**Tuning the band gap of GaCuSe2 (I-42d) by biaxial strain in the (110) plane**

Using VASP 6.6.1 with SCAN, we search for the biaxial strain in the (110) plane giving GaCuSe2 (I-42d) a band gap of 0.39 eV, within 0.01 eV. Geometries were relaxed with HSE06 before the runs reported here. Only the settings -1.6, -0.8, 0, +0.8 and +1.6 % are available for runs.

The first run, at 0 %, gives 0.44 eV. Too high so far. To find the right direction, a second run at +0.8 % is made, giving 0.39 eV. This lies within the tolerance of the target, so the search ends after two runs.